### Identifying a crystal with a required change in volume per atom among point defects in crystals that contain chlorine

The aim of this search is to identify, among 13 point defects in crystals that contain chlorine, one whose change in volume per atom equals -0.95 % to within 0.10 %. Each candidate was calculated individually with SevenNet 0.13.0 at the SevenNet-0+D3(BJ) level. The table below gives the distance to the site's neighbours of each candidate, taken from earlier calculations.

```
candidate  crystal structure                                            defect  mean distance to neighbours (Å)
ScCl3                    R-3                                          12.5% Zr                             2.49
MgCl2                   R-3m  3.12% Se, +2% biaxial strain in the (0001) plane                             2.64
TiAsCl                  P3m1     25% S, −1% biaxial strain in the (0001) plane                             2.42
CsCl               rock salt                        Te-doped, cell of 32 atoms                             3.58
RbNiCl3             P6_3/mmc                        Cr-doped, cell of 30 atoms                             2.38
CsMgCl3             P6_3/mmc                         S-doped, cell of 30 atoms                             2.51
Cs3P2Cl9               P-3m1                        As-doped, cell of 28 atoms                             2.46
Bi2BrClO2               Imma                        Pb-doped, cell of 24 atoms                             2.51
SbI3Cl8                  P-1                         O-doped, cell of 36 atoms                             1.83
K4BrCl3                 R-3m                        Te-doped, cell of 32 atoms                             3.32
MgZnCl4                P-4m2                        Li-doped, cell of 24 atoms                             2.34
LiNbCl6                  R-3                        Ta-doped, cell of 32 atoms                             2.36
CdCl2                   R-3m                        In-doped, cell of 36 atoms                             2.57
```

Earlier results for point defects in crystals that contain chlorine show that those with a larger distance to the site's neighbours mostly have a larger change in volume per atom, and this trend was used to guide the choice of candidates.

Starting with S-doped CsMgCl3, the calculated change in volume per atom is 0.69 %. This is too high, so a crystal with a smaller distance to the site's neighbours was chosen next: O-doped SbI3Cl8, with a distance to the site's neighbours of 1.83 Å. It gives -1.22 %. This is too low, so a crystal with a larger distance to the site's neighbours was chosen next: Li-doped MgZnCl4, with a distance to the site's neighbours of 2.34 Å. It gives -2.10 %. That Li-doped MgZnCl4 lies further from the target than expected shows that the distance to the site's neighbours is not all that matters. Since the result is too low, a candidate with a larger distance to the site's neighbours was selected, namely ScCl3 with 12.5% Zr (2.49 Å), which gives -1.01 %. Its value matches the target of -0.95 % within the tolerance, so this is the crystal being looked for.